With PBEsol in VASP, 11 crystals of space group Pmm2 that contain nitrogen are calculated one at a time until a formation energy within 0.0500 eV/atom of -0.7250 eV/atom is found.

For each candidate, the volume per atom is already available from previous calculations, as follows.

```
candidate   volume per atom (Å³)
Sc2AlIn3N6                 11.47
GaBAsN                     13.41
VCr2MoN4                    8.50
InBAsN                     15.74
V2W2CN3                     9.39
VCrN2                       8.07
Ta3Nb3C2N4                 10.84
TiMoN2                      9.61
Zr3Ti3C2N4                 10.89
TaNb3As2N2                 13.88
AlBAsN                     12.12
```

Earlier results for crystals of space group Pmm2 that contain nitrogen show that those with a larger volume per atom mostly have a higher formation energy. This guides the choice of candidates. The first candidate is TiMoN2, and its formation energy comes out at -1.2934 eV/atom. This is too low, so a crystal with a larger volume per atom is taken next: AlBAsN, with 12.12 Å³. It gives -0.2980 eV/atom. Linear estimate from the last two results: a volume per atom of about 11.04 Å³. The closest candidate left is Zr3Ti3C2N4, at 10.89 Å³, which gives -1.5835 eV/atom. Estimate (straight line through the last two results): volume per atom about 11.71 Å³. Nearest remaining: Sc2AlIn3N6 (11.47 Å³). Result: -0.7524 eV/atom. The crystal sought has thus been found, and the search is complete.